For CdTe (zinc blende), find the biaxial strain in the (001) plane at which the density comes to 6.155 g/cm³ within 0.008 g/cm³. Each run is a calculation with LDA in GPAW 26.7.0. The setting must be one of -2, -1, 0, +1 and +2 %, as no other runs are possible.

At 0 %, the first run gives 6.112 g/cm³. Here the value is too low. It is known that stretching a crystal usually lowers its density, so −2 % is chosen next. The run gives 6.198 g/cm³. From the last two runs, a linear estimate gives about −1.0 %. Of the settings available, −1 % is nearest: 6.153 g/cm³. This is within the tolerance, so the search ends here.